Searching films with (10-10) faces for a chosen density of states near the Fermi level

To find a density of states near the Fermi level of 1.24 states/eV per atom, within 0.05 states/eV per atom, among 13 films with (10-10) faces, we evaluate the candidates one at a time with r2SCAN in the unnamed plane-wave code. Earlier calculations give the mean nearest-neighbour distance of each candidate, as the table below lists.

```
candidate          crystal structure                     film  mean nearest-neighbour distance (Å)
Lu4Zn2CuIr(10-10)               R-3m                    6.9 Å                                 2.81
Ta2C(10-10)                CdI2 type                   13.4 Å                                 2.16
CaLi2(10-10)                P6_3/mmc                   15.9 Å                                 3.24
FeCo8Ni3(10-10)                P-31m                    3.7 Å                                 2.32
Ru(10-10)                        hcp                    9.3 Å                                 2.60
Pd(10-10)                        hcp                   14.4 Å                                 2.69
TaVC2(10-10)                    R-3m                    5.3 Å                                 1.96
MnInCu4(10-10)                P6_3mc                   12.7 Å                                 2.54
Cr2CuAg3O4(10-10)                  –  10 Å, Cu at the surface                                 2.01
ScOs2(10-10)                P6_3/mmc                   13.4 Å                                 2.63
PtRh(10-10)                     R-3m                    4.7 Å                                 2.58
IrRu(10-10)                    P-3m1                    9.4 Å                                 2.61
CoNiSi4(10-10)                  R-3m                    4.4 Å                                 2.25
```

Earlier results indicate that, within films with (10-10) faces, the density of states near the Fermi level is mostly higher where the mean nearest-neighbour distance is larger. This trend guides the selection. A calculation for FeCo8Ni3(10-10), the first candidate, yields 0.84 states/eV per atom. The result falls short of the target. We turn to a crystal with a larger mean nearest-neighbour distance, Ru(10-10) with 2.60 Å, and obtain 1.25 states/eV per atom. This meets the target of 1.24 states/eV per atom, so this crystal is the one sought.